Search for the biaxial strain in the (001) plane that gives In4SeS3 (P1) a target band gap

The question is at which biaxial strain in the (001) plane the band gap of In4SeS3 (P1) reaches 0.941 eV, within 0.010 eV. Calculations with LDA in GPAW 26.7.0 answer it. Each crystal structure was first relaxed with r2SCAN+D3(BJ). The present values were calculated afterwards. Calculations can be performed at -1.5, -0.75, 0, +0.75 and +1.5 % and at no other setting.

At 0 %, the first run gives 1.018 eV.

The value is too high. A single run cannot show the direction. So a second run is made at -0.75 %, giving 0.934 eV.

The tolerance is met. The search concludes with two runs in total.

An exact 0.941 eV would follow at roughly -0.688 %, by interpolation between runs.